## Selection by mean nearest-neighbour distance within a set of crystals of four elements

We look for a crystal among 13 crystals of four elements whose mean nearest-neighbour distance is 2.405 Å, to within 0.010 Å. Each candidate is calculated in turn, using PBEsol+D3(BJ) in SIESTA.

For every candidate, the mean atomic mass is known in advance. It is listed below.

| candidate | structure | mean atomic mass (u) |
|---|---|---|
| Mg2ZnCdSe4 | P3m1 | 67.79 |
| GaHgSbS | R3m | 106.03 |
| Mg4CdTeS4 | R3m | 46.55 |
| Al4SbAs2P | Amm2 | 51.31 |
| Zn4CdSe3S2 | I-4m2 | 67.50 |
| Zn4Te2SeS | P-42m | 78.47 |
| Ca8Bi4SO | Cmmm | 86.04 |
| Rb2KAsF6 | Fm-3m | 39.89 |
| Ga4SbAs2P | Amm2 | 72.68 |
| GaInAsP | Pmm2 | 72.61 |
| CsLiSnN2 | P-4m2 | 57.31 |
| Bi4AsSe4Br | C2/m | 130.66 |
| LiAgBi2O6 | R3 | 62.88 |

Earlier results indicate a rule for crystals of four elements. Those with a higher mean atomic mass mostly show a larger mean nearest-neighbour distance. The search relies on this rule. The first candidate is Rb2KAsF6. Its mean nearest-neighbour distance comes out as 2.311 Å. Too low, so we move to a higher mean atomic mass. The candidate is CsLiSnN2, at 57.31 u. The calculation yields 2.300 Å. The result for CsLiSnN2 runs against the rule. Clearly mean atomic mass is not the only factor. As the value falls short of the target, the next candidate is chosen with a higher mean atomic mass. This is Ga4SbAs2P (72.68 u), which yields 2.424 Å. A straight line through the last two results puts the target at a mean atomic mass of about 70.32 u. Of the crystals left, GaInAsP comes nearest with 72.61 u, and it gives 2.444 Å. Contrary to expectation, GaInAsP moved the result away from the target. The mean atomic mass is only a rough guide. Since the value exceeds the target, the next candidate should have a lower mean atomic mass. I chose Zn4CdSe3S2 (67.50 u) and obtained 2.398 Å. This matches the target of 2.405 Å within the tolerance. It is the crystal that was sought.